The search covers 11 crystals that contain zinc, with the goal of a band gap of 3.736 eV within 0.100 eV. One candidate at a time is calculated with HSE06, run in VASP. Structural relaxation was carried out in advance with PBEsol, and the values were calculated for those structures. Each candidate's mean atomic mass, which is already available, is given in the table below.

| candidate | mean atomic mass (u) |
|---|---|
| MgZnO2 (P-4m2) | 30.42 |
| ZnAl2S4 (spinel) | 35.37 |
| Zn2Cd2Te2SeS (Amm2) | 90.23 |
| CaMgZn2Sn2Se8 (C2) | 76.02 |
| Li2Zn2AsP (P-4m2) | 41.76 |
| HfZnAl4N6 (Cm) | 36.32 |
| MgZnTe2 (P-4m2) | 86.22 |
| ZnPb3Se2S2 (P3m1) | 113.63 |
| ZnGaTlO4 (R3m) | 57.64 |
| TiZn2GeO6 (R3) | 34.73 |
| Zn2Cd3Hg3Se8 (Cmm2) | 106.35 |

Among crystals that contain zinc, a higher mean atomic mass has mostly gone together with a smaller band gap in earlier results, and the search uses this as a guide.

1. The first calculation, for ZnAl2S4, yields a band gap of 3.431 eV.
2. The result lies below the target, so the next choice is MgZnO2, with a lower mean atomic mass of 30.42 u. This gives 3.678 eV.

The result falls within the tolerance, so this crystal is the one sought, found after two runs.